Tuning the transverse strain of BaZrO3 (cubic perovskite) through the strain along [111] under uniaxial stress

At what strain along [111] under uniaxial stress does the transverse strain of BaZrO3 (cubic perovskite) come to 0.7 %, within a tolerance of 0.1 %? This is settled by calculations at the PBEsol level in Quantum ESPRESSO 7.5. Calculations are, however, available only at -2.4, -1.2, +1.2 and +2.4 %, so the answer must be drawn from these settings alone.

We begin at −1.2 %, which gives 0.3 %. −2.4 % is the setting taken next. The reasoning is straightforward: the value is at present too low, and a crystal that is stretched in one direction usually shrinks across it. At −2.4 % the calculation gives 0.7 %. The target of 0.7 % is thereby met to within the tolerance, and the search stops here.